Choosing pressure to set the density of BaZrAl2O6 (P4/mmm)

The aim is to find the pressure at which BaZrAl2O6 (P4/mmm) has a density of 6.10 g/cm³, to within 0.01 g/cm³. I use rigid-ion Morse in LAMMPS 22 Jul 2025. I can run calculations only at the following settings: 0, 2.5, 5 and 10 GPa.

Run one, at 0 GPa: 5.95 g/cm³.

Result so far: too low. It is known that pressure raises the density, which points to 5 GPa. That run gives 6.10 g/cm³.

It matches the target of 6.10 g/cm³ within the tolerance. Search complete.